Elemental crystals screened by density of states near the Fermi level

revPBE+D3(BJ) calculations in CP2K, done one candidate at a time, are used to find which of 9 elemental crystals has a density of states near the Fermi level within 0.01 states/eV per atom of 0.48 states/eV per atom. For each candidate, the mean nearest-neighbour distance is available from earlier calculations:

| candidate | structure | mean nearest-neighbour distance (Å) |
|---|---|---|
| Tl | hcp | 3.40 |
| Sn | fcc | 3.35 |
| La | hcp | 3.72 |
| Ag | fcc | 2.86 |
| Al | fcc | 2.77 |
| Ag | hcp | 2.87 |
| In | hcp | 3.30 |
| Au | fcc | 2.88 |
| Cd | hcp | 2.95 |

Among elemental crystals, a larger mean nearest-neighbour distance has mostly gone with a higher density of states near the Fermi level in earlier results. This guides which candidate to try next. La is the first candidate. Its result is 1.77 states/eV per atom. The result lies above the target, so we pick Ag (fcc), whose mean nearest-neighbour distance of 2.86 Å is smaller. Its result is 0.26 states/eV per atom. From a straight line through the two most recent results, the target corresponds to a mean nearest-neighbour distance of about 2.99 Å. The closest remaining crystal is Cd (2.95 Å), with a result of 0.23 states/eV per atom. This goes against the rule: Cd is further from the target, not closer. The mean nearest-neighbour distance evidently does not decide everything, and the search goes on. Because the last result is too low, the next choice is In, a crystal with a larger mean nearest-neighbour distance (3.30 Å). It gives 0.48 states/eV per atom. That is within the tolerance, so the search ends with this crystal.